This search looks for the thickness of a film with (110) faces giving RbBr (rock salt) a band gap of 3.94 eV, with a tolerance of 0.02 eV. Each run is a PBEsol calculation in SIESTA 5.4.2. We can run at 4.8, 9.7, 14.5 and 19.4 Å and at no other settings.

The first run, at 14.5 Å, gives 3.98 eV.

Too high so far. A second run at 4.8 Å is needed to see which way to move. Result: 4.65 eV.

The change was in the wrong direction, so 19.4 Å, on the opposite side, is tried next. It gives 3.94 eV.

That is within the tolerance of the target, so the search stops here after three runs.